For CuI (zinc blende), we seek the isotropic strain that yields a band gap of 1.51 eV to within 0.02 eV, by means of LDA calculations in the unnamed code. The search is restricted to the discrete settings -3, -2.5, -2, -1.5, -1, -0.5, 0, +0.5, +1, +1.5, +2 and +2.5 %.

The search begins at 0 %, where the value is 1.22 eV. The value so far is below the target. To establish the direction of change, a second run is made at -2.5 %, returning 1.47 eV. A linear estimate from the two latest runs gives approximately -2.90 %. Running at the nearest available setting, -3 %, yields 1.52 eV. The target is reproduced within the tolerance, and the search terminates at this point.